The question is at which share of Ge replaced by C the mean nearest-neighbour distance of Ge5Sn3 (P-43m) reaches 2.2999 Å, within 0.0400 Å. We answer it with PBEsol calculations in VASP 6.6.1. Keep in mind that calculations are possible at 0, 20, 60, 80 and 100 % and at no other settings.

The starting point is 80 %, with a result of 2.0736 Å.

The result lies below the target. Since one run gives no direction, we probe at 100 % and get 1.8444 Å.

The last two runs, joined by a straight line, point to roughly 60 %. At 60 %, the nearest setting available, the result is 2.1548 Å.

The direction was right, but the step was too short. The next run is at 20 %, further on. It gives 2.3119 Å.

With this, the target of 2.2999 Å is met within the tolerance, and the search stops.

By interpolation between the runs, the setting for exactly 2.2999 Å is about 23.1 %.